Target band gap within crystals that contain aluminium: candidate search

The band gap is calculated with PBE+D2 in ABINIT for one candidate at a time, until one of 16 crystals that contain aluminium gives 1.6 eV within 0.1 eV. All structures had been relaxed with PBEsol before the values were calculated. The mean atomic mass, already known for each candidate, is listed below.

| candidate | mean atomic mass (u) |
|---|---|
| AlBSb2 (P-4m2) | 70.3 |
| AlBN2 (R3m) | 16.5 |
| AlGaO3 (R3c) | 28.9 |
| Al2In3As3P2 (Cm) | 68.5 |
| Al2GaIn2As3P2 (Pm) | 64.0 |
| GaAlAs2 (R3m) | 61.6 |
| GaAlSb2 (R3m) | 85.1 |
| AlBP2 (P-4m2) | 24.9 |
| AlGaO3 (Cm) | 28.9 |
| AlBAs2 (R3m) | 46.9 |
| AlBP2 (R3m) | 24.9 |
| Al2GaInO6 (R3) | 33.5 |
| AlGa2N3 (P6_3mc) | 34.7 |
| YAl2InO6 (R3) | 35.4 |
| ScAl2N3 (P3m1) | 23.5 |
| GaAlP2 (R3m) | 39.7 |

The choice is guided by a trend seen in earlier results for crystals that contain aluminium: as the mean atomic mass rises, the band gap mostly falls.

1. The search starts with Al2In3As3P2, for which 0.5 eV is obtained.
2. Too low. A lower mean atomic mass is chosen next, that of AlBAs2 (46.9 u), which yields 0.4 eV.
3. Contrary to the rule of thumb, AlBAs2 lies further from the target, which shows that the mean atomic mass alone does not decide. The search goes on. Since the value is too low, AlGaO3 (R3c) is calculated next for its lower mean atomic mass of 28.9 u. The result is 4.0 eV.
4. A straight line through the last two results puts the target at a mean atomic mass of about 40.9 u. GaAlP2 comes nearest among those left (39.7 u) and gives 1.6 eV.

The search among the crystals ends here, since this one fulfils the condition.